Sought: the biaxial strain in the (0001) plane at which ZrHf4NbN6 (P3m1) has an in-plane stress of −7.00 GPa, within 1.00 GPa. Calculations with r2SCAN in VASP. Runs are possible only at -3, -1.5, +1.5 and +3 %.

Starting at +1.5 %, the result is 6.59 GPa. Current value: too high. Because more stretching needs more tensile stress, the search moves to −1.5 % and obtains −7.60 GPa. That matches −7.00 GPa within tolerance, and the search stops here, after two runs.